Question: at which pressure does the volume per atom of Si5Sn7 (P3m1) reach 27.609 Å³, within 0.050 Å³? Calculations with PBEsol in VASP 6.6.1 answer it. Only the following settings are available: 0, 0.5, 1 and 1.5 GPa.

At 0 GPa, the first run gives 27.955 Å³. Because pressure lowers the volume per atom and the current value is too high, the next setting to try is 1 GPa. This yields 27.464 Å³. Draw a straight line through the last two results. It meets the target at roughly 0.70 GPa. Next run: 0.5 GPa, giving 27.705 Å³. Neighbouring settings 0.5 GPa and 1 GPa bracket the target 27.609 Å³. Both results miss the tolerance. So no available setting works. The nearest result belongs to 0.5 GPa: 27.705 Å³. Interpolating linearly gives about 0.70 GPa.